The question is which pressure gives NbW (CsCl type) a density of 13.64 g/cm³, to within 0.07 g/cm³, and it is answered by PET-MAD-S 1.6 calculations in UPET. Calculations are available only at 0, 4, 8 and 16 GPa, so the answer has to be chosen from among these settings.

At 0 GPa, the first run gives a value of 13.49 g/cm³. The result up to now is too low. It is known that pressure raises the density, so the setting should be changed in that sense, and we therefore try 8 GPa, obtaining 14.14 g/cm³. The target falls between what 0 GPa and 8 GPa gave, so 4 GPa comes next and gives 13.82 g/cm³. Although 13.64 g/cm³ falls between the results for the neighbouring settings 0 GPa and 4 GPa, neither of them comes within the tolerance, so the search ends without a match. Of the two, 0 GPa comes closest with 13.49 g/cm³, and interpolating linearly between them puts the target near 1.8 GPa.